We look for a mean nearest-neighbour distance of 1.845 Å, within 0.020 Å, among 12 crystals of space group Immm that contain oxygen, calculating one candidate at a time with SevenNet-0 in SevenNet 0.13.0. We already have the mean atomic mass for all of them, as listed below.

| candidate | mean atomic mass (u) |
|---|---|
| GeSn3O8 | 46.40 |
| Zr2TiO6 | 36.26 |
| Si3GeO8 | 23.74 |
| Si3PbO8 | 34.95 |
| BaY2CuO5 | 50.96 |
| ZrTi3O8 | 30.23 |
| Ca2CuO3 | 31.95 |
| Si3SnO8 | 27.58 |
| TiV3O8 | 27.39 |
| WMoSi2O8 | 38.66 |
| Sr2PbO3 | 71.74 |
| Sr2CuO3 | 47.80 |

Among crystals of space group Immm that contain oxygen, a higher mean atomic mass mostly goes with a larger mean nearest-neighbour distance, according to earlier results. This helps us choose.

1. The first candidate is Si3GeO8, with a mean nearest-neighbour distance of 1.788 Å.
2. This lies below the target. A crystal with a higher mean atomic mass comes next, namely Si3SnO8 (27.58 u), and the result is 1.800 Å.
3. Fitting a straight line to the last two points suggests a mean atomic mass of about 41.98 u. The candidate closest to that is WMoSi2O8 (38.66 u): 1.838 Å.

This is the crystal we were looking for.